The task is to find the strain along [0001] under uniaxial stress at which Co2RuSi6 (P-3m1) has a uniaxial stress of −3.272 GPa, to within 0.500 GPa, using calculations with PBEsol in Quantum ESPRESSO. Keep in mind that runs are available only at -3, -1.5, +1.5 and +3 %, so the answer has to be one of these values.

We begin with a run at +1.5 %, which gives 2.510 GPa. Since the value is too high and more stretching needs more tensile stress, there is no need to test settings on the other side. The next run, at −3 %, produces −6.222 GPa. A straight line through the last two runs reaches the target at about −1.5 %. The nearest available setting is −1.5 %, and it gives −3.003 GPa. That is close enough to the target of −3.272 GPa, and the search stops after three runs.

Taken together, the calculations above make up the following list of runs, given in chronological order.

| strain (%) | uniaxial stress (GPa) |
|---|---|
| 1.5 | 2.510 |
| −3 | −6.222 |
| −1.5 | −3.003 |